Setting the film height of W2SeS3 (single layer) by adjustment of biaxial strain in its plane

Calculations with GFN1-xTB in tblite are used to find the biaxial strain in its plane that brings the film height of W2SeS3 (single layer) to 3.207 Å within 0.004 Å. Only the following settings can be evaluated: -2, -1, 0, +1 and +2 %.

The starting point is 0 %. The result there is 3.251 Å. With the value too high and only one run available, the correct direction is unknown. A run at +2 % gives 3.208 Å. This is within the tolerance of the target, and the search ends.